This workflow looks for the biaxial strain in the (0001) plane that brings the density of C (P6_3/mmc) to 2.149 g/cm³, allowing a deviation of 0.007 g/cm³, and answers the question with rVV10 calculations in the unnamed code. Runs are possible only at the following settings: 0, +1, +2 and +3 %.

The first run, at 0 %, gives 2.241 g/cm³.

The value obtained so far is too high. Because stretching a crystal usually lowers its density, the search moves to +1 %, which gives 2.193 g/cm³.

A linear estimate based on the last two runs gives about +1.9 %, and the run at the nearest available setting, +2 %, results in 2.146 g/cm³.

The value is close enough to the target, and the workflow ends the search at this point.

The following table gathers the runs from the preceding steps, kept in the order in which they were made.

```
strain (%)  density (g/cm³)
0                     2.241
1                     2.193
2                     2.146
```